### Matching a target band gap within a set of crystals that contain oxygen

The question here is which of 12 crystals that contain oxygen has a band gap of 4.11 eV, within 0.10 eV, where the band gap is calculated with r2SCAN in VASP one candidate at a time.

Earlier calculations already give the formation energy of each candidate, as listed in the table below.

```
candidate                  formation energy (eV/atom)
KBiO2 (R-3m)                                   -1.407
Zr7N4O8 (P-1)                                  -3.081
LaSc2AlO6 (Pmn2_1)                             -3.530
AlSbO3 (cubic perovskite)                      -2.048
KYZr2O6 (P4/mmm)                               -3.415
NaCrO2 (R-3m)                                  -2.301
Rb2BiAsO6 (Fm-3m)                              -1.225
Sc3In3WO12 (R3)                                -2.759
Ag3AsO4 (R3c)                                  -0.773
Ti3SbO2 (P-3m1)                                -1.707
TaBiO4 (Cmmm)                                  -2.269
Os2Bi2O7 (Fd-3m)                               -1.139
```

The choice is guided by a pattern seen in earlier results for crystals that contain oxygen: a higher formation energy mostly comes with a smaller band gap.

A first calculation for TaBiO4 gives a band gap of 2.11 eV.

Below target. The next choice is KYZr2O6, with a lower formation energy of -3.415 eV/atom. Its result is 3.26 eV.

Because the result is too low, we choose LaSc2AlO6 next, whose formation energy of -3.530 eV/atom is lower. Its value is 4.14 eV.

That matches the target of 4.11 eV closely enough, and this crystal is the one the search was after.